## Screening crystals that contain ruthenium by maximum zone-centre phonon frequency without LO shift

A maximum zone-centre phonon frequency without LO shift of 320 cm⁻¹, to within 20 cm⁻¹, is wanted from among 8 crystals that contain ruthenium. The maximum zone-centre phonon frequency without LO shift is worked out in the unnamed code with r2SCAN, one crystal at a time.

From earlier calculations, the candidates have the following values of volume per atom.

```
candidate  structure  volume per atom (Å³)
AlRu2W       Heusler                  14.1
RuSi           P2_13                  13.0
SrRu2O6        P-31m                  13.6
ScRu       CsCl type                  16.3
TiRu       CsCl type                  14.4
VRuN2          P-6m2                   9.2
VRu        CsCl type                  13.3
TiRuO4       P-42_1m                  10.4
```

Among crystals that contain ruthenium, a larger volume per atom has mostly gone with a lower maximum zone-centre phonon frequency without LO shift in earlier results. The search uses this as a guide, within crystals that contain ruthenium. The search starts with TiRuO4, whose maximum zone-centre phonon frequency without LO shift comes out at 747 cm⁻¹. Since the value is too high, TiRu is chosen for its larger volume per atom of 14.4 Å³. Its result is 228 cm⁻¹. On a linear estimate the target needs a volume per atom of about 13.7 Å³. Among the remaining candidates, SrRu2O6 is closest at 13.6 Å³. Its result is 668 cm⁻¹. A straight line through the last two results puts the target at a volume per atom of about 14.2 Å³. Of those left, AlRu2W comes nearest (14.1 Å³) and gives 315 cm⁻¹. This crystal is the one sought. The search is complete after four runs.